**Picking from point defects in crystals that contain silicon a crystal with the right maximum gap near the Fermi level**

To find a crystal with a maximum gap near the Fermi level of 3.277 eV (within 0.070 eV) among 9 point defects in crystals that contain silicon, I ran r2SCAN+D3(BJ)-ATM calculations in the unnamed plane-wave code, one candidate after another. For each candidate, the distance to the site's neighbours is known from earlier work, and I've listed it below.

| candidate | crystal structure | defect | mean distance to neighbours (Å) |
|---|---|---|---|
| Si5GeC4 | I-4 | Sn-doped, cell of 40 atoms | 2.16 |
| SiC | P6_3mc | Al-doped, cell of 48 atoms | 1.97 |
| Ag2HgSiS4 | I-42m | Ga-doped, cell of 32 atoms | 2.47 |
| ZnCu2SiS4 | Pmn2_1 | Se-doped, cell of 32 atoms | 2.37 |
| ZnAg2SiO4 | Pc | In-doped, cell of 32 atoms | 2.06 |
| CdSiAs2 | I-42d | Ga-doped, cell of 40 atoms | 2.53 |
| Si3GeO8 | Cmmm | N-doped, cell of 48 atoms | 1.84 |
| CdSiP2 | I-42d | 10% Zn | 2.41 |
| Ag2HgSiTe2Se2 | C2 | Li-doped, cell of 32 atoms | 2.66 |

For point defects in crystals that contain silicon, previous results suggest that where the distance to the site's neighbours is larger, the maximum gap near the Fermi level is mostly smaller. I let that guide the search. For Ga-doped CdSiAs2, the first candidate, the maximum gap near the Fermi level came out as 0.951 eV. Since the result is below the target, I picked N-doped Si3GeO8, whose distance to the site's neighbours is smaller, at 1.84 Å. It came out at 3.292 eV. This crystal fits the target, so no further candidates needed checking.